The aim was to find the pressure at which the Young's modulus of SiC (zinc blende) reached 455 GPa, within 3 GPa. Each run was a PBEsol calculation in Quantum ESPRESSO. Runs were possible only at 0, 5, 10 and 20 GPa.

The search began at 0 GPa, which gave 439 GPa.

Because the first run had already used an extreme setting and its value was too low, the search could only move in one direction. The next run used 10 GPa, which gave 468 GPa.

The straight line through the two latest points met the target at about 5.5 GPa. At 5 GPa, the nearest available setting, the result was 455 GPa.

The result matched the target of 455 GPa within the tolerance, and no further runs were made.